Using PBEsol in Quantum ESPRESSO, I searched for the biaxial strain in the (10-10) plane that gives NiAs (NiAs type) a Fermi velocity of 5.417 ×10⁵ m/s, within 0.008 ×10⁵ m/s. I could only run the calculations at -1, 0, +1 and +2 %.

Starting at 0 %, I get 5.358 ×10⁵ m/s.

The value is too low. With only one run the direction is unknown, so I try −1 % next, which gives 5.294 ×10⁵ m/s.

Drawing a straight line through the last two results, I expect the target at about +0.9 %. At +1 %, the nearest setting, I get 5.412 ×10⁵ m/s.

It meets the target of 5.417 ×10⁵ m/s within the tolerance, so I made no further runs.